For TaNb3V2N6 (P3m1), the biaxial strain in the (0001) plane is sought at which the density equals 8.806 g/cm³ to within 0.010 g/cm³. The runs are done with MACE-MPA-0 in MACE. Runs are available only at -0.75, 0, +0.75 and +1.5 %.

The run at 0 % comes first and gives 8.713 g/cm³.

So far the value was too low. The next setting, -0.75 %, lies on the side indicated by the fact that stretching a crystal usually lowers its density. Its result was 8.805 g/cm³.

The target of 8.806 g/cm³ is met within the tolerance, and the search is complete.